I wanted to find the share of Ge replaced by Si at which the transverse speed of sound of NbCoGe (half-Heusler) reaches 3.95 km/s, within 0.03 km/s, using PBEsol calculations in VASP 6.6.1. I can only run calculations at the following settings: 0, 25, 50, 75 and 100 %.

At 50 %, the first result was 3.81 km/s. The value is below the target. To find the direction, I tried 75 %, which gave 3.93 km/s. The result lies within the tolerance of the target, so no further runs are needed.